For BN (P-6m2), I searched for the biaxial strain in the (0001) plane that gives a minimum direct gap of 4.43 eV, within 0.01 eV. The runs used rev-vdW-DF2 in VASP 6.6.1. I can only run it at -2.4, -1.6, -0.8 and 0 %.

At -0.8 %, the first result is 4.47 eV. That is too high. One run doesn't show which way to go, so I made a second one at -2.4 %. It gives 4.60 eV. A linear estimate through the last two runs points to about -0.31 %. 0 % is the nearest setting available, and it gives 4.41 eV. Between the neighbouring settings -0.8 % and 0 %, the result passes through 4.43 eV. Neither of them lands within the tolerance, though. 0 % comes closest, with 4.41 eV. If the result changed linearly between them, the target would sit at roughly -0.27 %.